This memo describes a search among 8 crystals of space group I-42m that contain carbon for a crystal whose band gap is 0.37 eV, within 0.04 eV. Each candidate is calculated in turn with PBEsol in VASP.

The table below lists the volume per atom of every candidate, taken from earlier calculations.

| candidate | volume per atom (Å³) |
|---|---|
| NiP4C3 | 11.205 |
| Mg2Sc2GaInC4 | 15.137 |
| Al4CSN2 | 12.624 |
| Al4CN2O | 10.851 |
| Al4SeCN2 | 13.154 |
| Si7C | 17.071 |
| In4CN2O | 15.902 |
| SiGe2C5 | 9.740 |

Earlier results for crystals of space group I-42m that contain carbon show that those with a larger volume per atom mostly have a smaller band gap. This guides the choice of candidates.

We start with Al4CN2O, which gives 1.85 eV. This is too high, so the next candidate has a larger volume per atom: Si7C, whose volume per atom is 17.071 Å³. It gives 0.25 eV. A linear estimate puts the target at a volume per atom of about 16.605 Å³. Of the remaining crystals, In4CN2O comes closest with 15.902 Å³, and its calculation gives 0.00 eV. The result for In4CN2O moved away from the target, against the rule of thumb, so the volume per atom does not settle the matter on its own. The search continues. Since the value is too low, the next choice is Mg2Sc2GaInC4, with a smaller volume per atom of 15.137 Å³. The result is 0.37 eV. That value is close enough to 0.37 eV, so this crystal is the one sought, found after four runs.